Our aim is to tune the pressure until the mean nearest-neighbour distance of Ge2BiSbTe5 (R3m) equals 2.9103 Å within 0.0030 Å, with every step computed using rev-vdW-DF2 in VASP. Runs can be made at 0, 1.5, 3 and 6 GPa, but not at values in between or beyond these.

At 0 GPa, the initial run gives a value of 2.9739 Å. The result up to this point is too high. It is known that pressure usually brings the atoms closer together, so the setting has to be shifted accordingly, and with 1.5 GPa the calculation gives 2.9561 Å. If the last two results are joined by a straight line, the target falls at about 5.4 GPa. The closest setting on offer is 6 GPa, which gives 2.9085 Å. This meets the target of 2.9103 Å within the tolerance, and so the search is finished.